**Lattice parameter a of CsPbI2Br (P4/mmm) as a function of pressure**

At which pressure does the lattice parameter a of CsPbI2Br (P4/mmm) come to 6.2770 Å, within 0.0200 Å? Calculations with PBEsol in VASP 6.6.1 are used to answer this. The available settings are limited to 0, 1, 2 and 4 GPa.

The first run, at 1 GPa, gives 6.1788 Å. So far the result is too low. It is known that pressure usually shortens the lattice parameters. This points to 0 GPa as the next setting, and it gives 6.2817 Å. This meets the target within the tolerance. The search ends after two runs. From interpolation between the calculated points, 6.2770 Å corresponds to roughly 0.05 GPa.